I looked for the pressure at which ZrTi9Ge6 (Amm2) has a lattice parameter c of 7.51 Å, within 0.01 Å. The runs used r2SCAN in VASP 6.6.1. Keep in mind that the settings are limited to 0, 3, 6 and 9 GPa.

I started at 9 GPa. That gave 7.38 Å. The value so far is too low. We know that pressure usually shortens the lattice parameters. So I tried 3 GPa next. It gives 7.47 Å. From the last two runs, a linear estimate gives roughly 0.3 GPa. So I ran 0 GPa, the nearest setting. That gave 7.52 Å. This lies within the tolerance of the target. The search took three runs.